### A search among crystals that contain lead for a crystal with a given formation energy

Which of 12 crystals that contain lead has a formation energy of −0.840 eV/atom, within 0.100 eV/atom? We calculate the formation energy one candidate at a time with PBE in CP2K. Values of the mean nearest-neighbour distance from earlier calculations are available for all candidates and appear in the table that follows.

| candidate | mean nearest-neighbour distance (Å) |
|---|---|
| HgPb3Se4 (R-3m) | 3.05 |
| Si4Ge5Pb (Cm) | 2.45 |
| SiSnPb (P3m1) | 2.73 |
| ZrPbAsN (P3m1) | 2.49 |
| ZnGa2PbO6 (P-6m2) | 2.07 |
| ZrHfPb2O6 (P4mm) | 2.15 |
| BaHfSnPbO6 (I-4) | 2.23 |
| HfTi2PbS6 (P4/mmm) | 2.54 |
| Li2Ta2PbO7 (I4/mmm) | 2.05 |
| PtPb4 (Ccce) | 2.94 |
| MoPb2 (P6_222) | 2.99 |
| Ba6Sr6Pb4S3O (Fmm2) | 3.06 |

Among crystals that contain lead, a larger mean nearest-neighbour distance has mostly gone with a higher formation energy in earlier results, which helped direct the search. For the first candidate, Li2Ta2PbO7, the calculation gives −2.515 eV/atom. The result is below the target, so HfTi2PbS6, with a larger mean nearest-neighbour distance of 2.54 Å, is calculated next and gives −0.779 eV/atom. Since this result lies within the tolerance, the crystal is the one sought, and no further candidates were needed.